In this exercise, the volume per atom is varied until the pressure of P (bcc) equals -6.8 GPa within 1.0 GPa. The values are calculated with LDA using VASP 6.6.1. Runs may be carried out at 6.115, 13.049, 13.881, 14.136 and 14.68 Å³, and at no other settings.

The first run, at 13.049 Å³, gives 4.6 GPa.

We know from physics that a smaller volume means a higher pressure. With the present value too high, the appropriate next setting is 13.881 Å³, and the calculation there gives -2.3 GPa.

From a linear estimate based on the last two runs, the target should be reached at about 14.42 Å³. The run at 14.68 Å³, the nearest possible setting, gives -7.4 GPa.

The result therefore meets the target within the tolerance. In total, three runs were needed.